Using WC in SIESTA 5.4.2, I searched for the strain along [0001] under uniaxial stress that brings the transverse strain of GaAl3N4 (P3m1) to -0.32 %, within 0.03 %. The settings are limited to -1.6, -0.8, +0.8 and +1.6 %, so any run has to use one of them.

At -1.6 %, the first run gave 0.33 %.

The current value is too high. A crystal that is stretched in one direction usually shrinks across it, so I chose +0.8 % as the next setting. It gave -0.15 %.

Following a straight line through the last two runs leads to about +1.65 %. The nearest available setting, +1.6 %, gave -0.30 %.

Since this lies within the tolerance, no further runs were needed. The search took three runs in total.